**Screening of crystals of space group P4/mmm that contain lead for a chosen elastic constant C13**

Among 14 crystals of space group P4/mmm that contain lead, one with an elastic constant C13 of 14.39 GPa, within 3.00 GPa, was sought by calculating candidates in sequence with SevenNet 0.13.0 and SevenNet-0.

The volume per atom of each candidate is known from earlier calculations and is listed in the following table.

| candidate | volume per atom (Å³) |
|---|---|
| SrNb2PbO6 | 13.719 |
| Ba2SnPbO6 | 15.619 |
| CdPbSe2 | 27.003 |
| SrCa6Pb | 39.056 |
| GePb3S4 | 25.654 |
| HfTiPb2O6 | 13.502 |
| SnPbSO2 | 17.393 |
| CaNb2PbO6 | 13.496 |
| BaHf2PbO6 | 14.601 |
| Ba2ZrPbO6 | 15.898 |
| Mn6GaPbC2 | 12.037 |
| Ba2Nb3PbO9 | 14.171 |
| CsLaPb2O6 | 16.153 |
| BaNb2PbO6 | 14.073 |

For crystals of space group P4/mmm that contain lead, earlier results indicate that the elastic constant C13 is mostly lower where the volume per atom is larger. I chose the candidates accordingly.

I began with CdPbSe2, which gave 25.83 GPa.

With the result too high, a larger volume per atom was called for, and SrCa6Pb (39.056 Å³) came next, giving 15.16 GPa.

That places the crystal within the tolerance, and the search among the candidates ended there.